# Searching crystals of space group Cm that contain sulfur for a crystal with a given longitudinal speed of sound

The search covers 10 crystals of space group Cm that contain sulfur and stops at one whose longitudinal speed of sound is 4.912 km/s, within 0.090 km/s. Calculations use PBEsol in GPAW 26.7.0, one candidate per run.

Earlier calculations provide the mean nearest-neighbour distance for the candidates as follows.

```json
[
  {"candidate": "Ge5Te4S", "mean nearest-neighbour distance (Å)": 2.72},
  {"candidate": "Mg2TeS", "mean nearest-neighbour distance (Å)": 2.54},
  {"candidate": "Rb2KNaS6", "mean nearest-neighbour distance (Å)": 2.52},
  {"candidate": "Ge4TeSeS2", "mean nearest-neighbour distance (Å)": 2.58},
  {"candidate": "Ge3Te2S", "mean nearest-neighbour distance (Å)": 2.67},
  {"candidate": "Cu2HgSiTe3S", "mean nearest-neighbour distance (Å)": 2.40},
  {"candidate": "Zn3Al3AsP2S3", "mean nearest-neighbour distance (Å)": 2.33},
  {"candidate": "LiGaSeS", "mean nearest-neighbour distance (Å)": 2.31},
  {"candidate": "ZnBeTeS", "mean nearest-neighbour distance (Å)": 2.25},
  {"candidate": "Zn3Al3As2PS3", "mean nearest-neighbour distance (Å)": 2.34}
]
```

The choice of candidate follows a trend from earlier results for crystals of space group Cm that contain sulfur: where the mean nearest-neighbour distance is larger, the longitudinal speed of sound is mostly lower.

The first candidate is Rb2KNaS6, with a longitudinal speed of sound of 3.437 km/s. Since the value is below the target, a crystal with a smaller mean nearest-neighbour distance is chosen next. This is ZnBeTeS, at 2.25 Å, and it gives 4.959 km/s. The result is close enough to the target, and the search stops at this crystal.